# Which biaxial strain in the (0001) plane brings the minimum direct gap of AlGa5In2N8 (P3m1) to its target value

We have been determining, by calculation with PBE in Quantum ESPRESSO 7.5, which biaxial strain in the (0001) plane gives AlGa5In2N8 (P3m1) a minimum direct gap of 0.63 eV to within 0.01 eV. The set of settings we were able to run comprises -1.6, -0.8, 0, +0.8 and +1.6 % and nothing else.

A first run at 0 % yielded 0.59 eV. The result lay too low. To learn which way to move, we ran a second calculation at -1.6 %, giving 0.50 eV. A straight line through the last two runs reaches the target at about +0.71 %. The nearest available setting is +0.8 %, and the run there gave 0.61 eV. A linear estimate from the latest two points places the target at roughly +1.24 %, and the run at the nearest setting, +1.6 %, returned 0.63 eV. The result matches the target of 0.63 eV within the tolerance, and with four runs made the search was finished.